**A screen of crystals that contain lutetium by band gap**

In this part we want to find which of 11 crystals that contain lutetium has a band gap of 6.313 eV, within 0.200 eV. The band gap is calculated for one candidate at a time with HSE06 in VASP. Here are the formation energies of all the candidates, as found in earlier calculations.

| candidate | formation energy (eV/atom) |
|---|---|
| LaLuS3 (Pnma) | -2.35 |
| LaLuAl2O6 (P4/mmm) | -3.38 |
| Lu2VBiO8 (I-4) | -2.54 |
| Lu2SnTe (I-42d) | -0.57 |
| LaLuSe3 (Pnma) | -2.19 |
| LaLuAl2O6 (P-3m1) | -3.29 |
| LaLu3Y2O9 (Cm) | -3.65 |
| LaLuO3 (Pnma) | -3.66 |
| Ca2LuRuO6 (C2/m) | -2.57 |
| LuMgNO (P4/mmm) | -2.25 |
| LuYN2 (P-3m1) | -1.91 |

Among crystals that contain lutetium, earlier results show that a smaller band gap is mostly found where the formation energy is higher. This guided our choice. The first candidate is Lu2SnTe, and its band gap comes out as 0.794 eV. Since this is too low, the next candidate should have a lower formation energy. We chose LaLuAl2O6 (P-3m1) (-3.29 eV/atom) and got 5.016 eV. This is lower than we want, so we went to LaLuO3, whose formation energy of -3.66 eV/atom is lower. We get 6.395 eV. So this is the crystal we were looking for.